## Picking a crystal by maximum zone-centre phonon frequency without LO shift among crystals that contain gallium

We search 8 crystals that contain gallium for a maximum zone-centre phonon frequency without LO shift of 187.8 cm⁻¹, within 20.0 cm⁻¹, using MACE-MPA-0 calculations in MACE, one candidate after another. Before starting, look at the bulk modulus of the candidates, which earlier calculations provide:

\begin{tabular}{lr}
\hline
candidate & bulk modulus (GPa) \\
\hline
Zn2GaAgTe4 (I-42m) & 41 \\
Lu3GaO6 (R3) & 158 \\
ScGaCu2O4 (P-3m1) & 131 \\
Sc3GaN (Pm-3m) & 115 \\
AlGa4As5 (Imm2) & 68 \\
Ga6As4PN (Pm) & 70 \\
AlGa2Sb2As (Imm2) & 53 \\
GaIn3Sb4 (Cm) & 42 \\
\hline
\end{tabular}

In earlier results for crystals that contain gallium, crystals with a higher bulk modulus mostly show a higher maximum zone-centre phonon frequency without LO shift. That is the rule used here to select candidates.

Starting with ScGaCu2O4, the result is 680.1 cm⁻¹. With the value above the target, Zn2GaAgTe4 is chosen for its lower bulk modulus of 41 GPa. It yields 190.9 cm⁻¹. The search among the candidates therefore ends with this crystal, whose result lies within the tolerance.